## Target transverse speed of sound among crystals of three elements

This page records a search among 12 crystals of three elements for a transverse speed of sound of 2.992 km/s, within 0.100 km/s. Each candidate is calculated in turn with PBEsol in SIESTA.

The mean nearest-neighbour distance of each candidate, known from earlier calculations, is listed in the table below.

| candidate | mean nearest-neighbour distance (Å) |
|---|---|
| Li3PO4 (I-42m) | 1.72 |
| LiZnSb (half-Heusler) | 2.72 |
| Li4IN (R-3m) | 2.17 |
| Li2TlPb (Heusler) | 3.01 |
| CdHgS2 (P3m1) | 2.52 |
| BaFeO3 (cubic perovskite) | 2.11 |
| MgSnSe2 (P4/mmm) | 2.89 |
| TaW2Mo (Pmmm) | 2.75 |
| Sc3TlC (Pm-3m) | 2.44 |
| PbAs2O6 (P-31m) | 1.96 |
| Hf3MoC4 (Pm-3m) | 2.27 |
| NaAgF3 (cubic perovskite) | 2.33 |

For crystals of three elements, earlier results indicate that the transverse speed of sound is mostly lower when the mean nearest-neighbour distance is larger. This trend was applied when selecting candidates.

The search is started with Li2TlPb. Its transverse speed of sound is found to be 1.319 km/s. Too low a value is found, so the search moves to a smaller mean nearest-neighbour distance. For NaAgF3, with 2.33 Å, 1.950 km/s is obtained. Since the value is too low, a smaller mean nearest-neighbour distance is looked for. PbAs2O6 (1.96 Å) is chosen and gives 2.940 km/s. With this, the sought crystal is found, and no further candidates were calculated.